The biaxial strain in the (11-20) plane at which the maximum zone-centre phonon frequency without LO shift of GaP (wurtzite) reaches 364 cm⁻¹, within 1 cm⁻¹, was determined by calculations with PET-MAD-S 1.6 in UPET. Only 0, +1.5, +3 and +4.5 % are available as settings for these runs.

The search was started at +3 %, where 342 cm⁻¹ was obtained.

Too low a value was obtained, and one run does not show which way to go. A second run at 0 % gave 364 cm⁻¹.

This agrees with the target of 364 cm⁻¹ within the tolerance. In total, two runs were made.